## Screening crystals of four elements by formation energy

Calculations with the unnamed plane-wave code, using PBE, are performed candidate by candidate in order to find which of 11 crystals of four elements has a formation energy of −0.4188 eV/atom, within 0.0900 eV/atom.

The mean nearest-neighbour distance of every candidate is already known from previous calculations. The values are as follows.

| candidate | mean nearest-neighbour distance (Å) |
|---|---|
| HfRuSn2O6 (C2/m) | 2.10 |
| Zn3Hg2PbSe6 (Cm) | 2.56 |
| Sr3ZrSn2O9 (P-3m1) | 2.22 |
| K4TaSbO6 (P3) | 2.21 |
| K2RuMoO6 (P4/mmm) | 2.10 |
| CoCuAuPt (Pmm2) | 2.64 |
| Ba2MoGeO6 (P4/mmm) | 2.18 |
| La2Ga5In5Ni (I-4m2) | 2.77 |
| ZnCd3Hg2Te6 (P3m1) | 2.82 |
| Li2TaNbO6 (R-3) | 2.00 |
| Li2Nb2ZnO7 (I4/mmm) | 2.03 |

Which candidate to try is decided with reference to crystals of four elements, for which earlier work shows that a larger mean nearest-neighbour distance is mostly accompanied by a higher formation energy.

The first candidate is HfRuSn2O6, whose formation energy comes out at −1.6414 eV/atom.

Being too low, the result points towards a larger mean nearest-neighbour distance. The choice falls on Zn3Hg2PbSe6 (2.56 Å), which gives −0.4558 eV/atom.

The result agrees with the target of −0.4188 eV/atom to within the tolerance, so this crystal is the one required.